A density of 6.307 g/cm³, within 0.200 g/cm³, is sought among 14 crystals of three elements. The density of each candidate is obtained separately from a MACE-MPA-0 calculation in MACE 0.3.16. For each candidate, the table gives the mean atomic mass, which is known in advance.

| candidate | structure | mean atomic mass (u) |
|---|---|---|
| Al2Ni7Pb2 | P-6m2 | 79.93 |
| CoNi3Ge4 | R3 | 65.69 |
| CaSO3 | Pnma | 24.03 |
| LaSc3O6 | P3m1 | 36.98 |
| V2Si3C5 | P3m1 | 24.62 |
| TiZnO3 | Pna2_1 | 32.25 |
| ScCuS2 | P3m1 | 43.16 |
| PbTiO3 | P4/mbm | 60.61 |
| Al3Ga5N8 | P3m1 | 33.85 |
| Ge2Bi2O7 | Fd-3m | 61.38 |
| HfMoO5 | Pm | 50.63 |
| BiPO4 | Cmcm | 50.66 |
| LiCuSn | P6_3/mmc | 63.07 |
| HfGeO4 | P-6m2 | 52.52 |

Earlier results for crystals of three elements show that those with a higher mean atomic mass mostly have a higher density, and this guides the choice of candidates. The calculation for ScCuS2, the first candidate, yields a density of 3.900 g/cm³. That is too low, so a crystal with a higher mean atomic mass is chosen next: LiCuSn, whose mean atomic mass is 63.07 u. It gives 6.091 g/cm³. The last two results, taken on a straight line, point to a mean atomic mass of about 65.03 u, so CoNi3Ge4 is chosen, whose mean atomic mass of 65.69 u is closest among those left. It gives 8.553 g/cm³. The search ends here without a match. Taken together, the results so far and the rule that guided the search place the mean atomic mass of the wanted crystal between 63.07 u and 65.69 u, yet none of the untried candidates falls in that range. The closest value found was that of LiCuSn, at 6.091 g/cm³.